# Finding the right pressure for a chosen mean nearest-neighbour distance in TiSi2 (Fddd)

The question here is which pressure brings the mean nearest-neighbour distance of TiSi2 (Fddd) to 2.509 Å, within 0.001 Å. We answer it with r2SCAN calculations in VASP 6.6.1. Only 0, 1.5, 3 and 4.5 GPa are available as settings for the runs.

To begin with, a run at 0 GPa gives 2.528 Å. The value so far is too high. Since pressure usually brings the atoms closer together, the next setting to try is 1.5 GPa, which gives 2.521 Å. A linear estimate from the last two runs points to about 4.1 GPa. The nearest setting we can use is 4.5 GPa, and it gives 2.508 Å. That is close enough, and the search ends.